The task was to find, among 14 crystals of three elements, one whose formation energy was -2.0852 eV/atom within 0.1000 eV/atom. Candidates were calculated one at a time with PBEsol in VASP. For guidance, the mean atomic mass was already available for every candidate, as listed.

```
candidate,structure,mean atomic mass (u)
La4Ni3O10,I4/mmm,52
FeNi2Pd,R3m,70
K2Na3F5,R-3m,24
TiTaGe,I4/mmm,100
Rb3I2Br,P4/mmm,98
AlFeF5,Immm,25
CuMoF6,R-3,34
ZrSiO4,Ima2,31
CaMgO2,R-3m,24
Al2SbP,Pmm2,52
Si5GeSb8,Pm,85
LuNbO4,P2_1,55
HfTiSe4,I4_1/amd,90
GaIn3As4,Pm-3m,89
```

Earlier results for crystals of three elements showed that those with a higher mean atomic mass mostly had a higher formation energy, and this guided the choice. The first candidate was TiTaGe, with a formation energy of -0.5119 eV/atom. To bring the value down, we picked FeNi2Pd, with a lower mean atomic mass of 70 u, and obtained 0.0604 eV/atom. The step to FeNi2Pd led away from the target, against expectation, so the mean atomic mass did not tell the whole story. The search continued. Since the result was too high, we chose K2Na3F5, with a lower mean atomic mass of 24 u. It gave -2.6891 eV/atom. A straight line through the last two results put the target at a mean atomic mass of about 34 u. Of those left, CuMoF6 came nearest, at 34 u, and gave -2.1353 eV/atom. With this result the crystal was identified, and the search was complete.